The question addressed here was at which biaxial strain in the (001) plane the density of TaMo3CN (Cm) would equal 10.65 g/cm³ to within 0.01 g/cm³. It was answered with PET-OMat-S calculations in UPET 0.3.1. The grid of settings comprised 0, +0.75, +1.5 and +2.25 % only.

A first calculation was made at 0 % and gave 10.83 g/cm³.

The result was too high. It is known that stretching a crystal usually lowers its density. The search therefore moved to +1.5 %, and this run gave 10.70 g/cm³.

The straight line through the previous two runs crossed the target at about +2.08 %. At +2.25 %, the setting nearest to this, the value was 10.65 g/cm³.

With this result inside the tolerance, the search ended.

The following table summarizes every run carried out for this section, in chronological order.

| strain (%) | density (g/cm³) |
|---|---|
| 0 | 10.83 |
| 1.5 | 10.70 |
| 2.25 | 10.65 |